At which biaxial strain in the (010) plane does the density of Ge2SiN4 (Cc) reach 5.12 g/cm³, within 0.02 g/cm³? I answer this with SevenNet-0 calculations in SevenNet. Only the settings -4.5, -3, -1.5 and 0 % can be calculated here.

My first run is at 0 % and yields 4.98 g/cm³.

The value so far is too low. Since stretching a crystal usually lowers its density, I moved to -3 %, which gave 5.19 g/cm³.

A straight line through the last two runs reaches the target at about -2.0 %. The nearest available setting is -1.5 %, which gives 5.08 g/cm³.

No setting meets the tolerance. The target of 5.12 g/cm³ lies between the results for -3 % and -1.5 %, which are neighbours, but neither is close enough. The closest is -1.5 % with 5.08 g/cm³, and a straight line between the two results reaches the target at about -2.0 %.